I look for a work function of 3.063 eV, within 0.050 eV, among 13 films with (110) faces. Each candidate is calculated separately with PBE in GPAW 26.7.0.

Each candidate's mean nearest-neighbour distance, taken from earlier calculations, is shown below.

```
candidate	crystal structure	film	mean nearest-neighbour distance (Å)
Mo(110)	bcc	15.7 Å	2.686
NaTl(110)	CsCl type	13.6 Å	3.299
ZrHfZn2(110)	P4mm	6.5 Å	2.776
NiCuRu(110)	I4mm	3.7 Å	2.413
HfAlRu2(110)	–	9 Å, Al at the surface	2.638
NiSiGe(110)	half-Heusler	9.9 Å	2.381
Al3NiRu(110)	I4mm	8.7 Å	2.488
PtF4(110)	Fdd2	10.1 Å	1.924
Pd(110)	fcc	9.8 Å	2.727
CoN(110)	zinc blende	9.0 Å	1.802
Cu(110)	fcc	3.9 Å	2.480
CuSn4(110)	Ccce	8.5 Å	2.704
TiNbSi4(110)	F222	8.4 Å	2.515
```

My choice follows earlier results for films with (110) faces, in which the work function is mostly smaller where the mean nearest-neighbour distance is larger.

1. Starting with CuSn4(110): 4.045 eV.
2. Too high. Moving to a larger mean nearest-neighbour distance, the next choice is ZrHfZn2(110) (2.776 Å), which yields 3.782 eV.
3. That is above the target. Next is NaTl(110), with a larger mean nearest-neighbour distance of 3.299 Å. Result: 3.029 eV.

This crystal fits, which ends the search.